Our question: at what biaxial strain in the (100) plane does the density of Ga8Se5S3 (Cm) reach 4.835 g/cm³, within 0.010 g/cm³? We answer it with r2SCAN+D3(BJ) calculations in VASP. The answer must come from the settings we can actually run. Those are -3.6, -2.4, -1.2 and 0 %, and only those.

We begin with a run at 0 %. It returns 4.664 g/cm³. So far the value is too low. Since stretching a crystal usually lowers its density, the search moves to -1.2 %. That run gives 4.739 g/cm³. A linear estimate from the last two runs puts the target near -2.7 %. We take the closest setting we have, -2.4 %. The result is 4.828 g/cm³. The result lies within the tolerance. The search is over after three runs.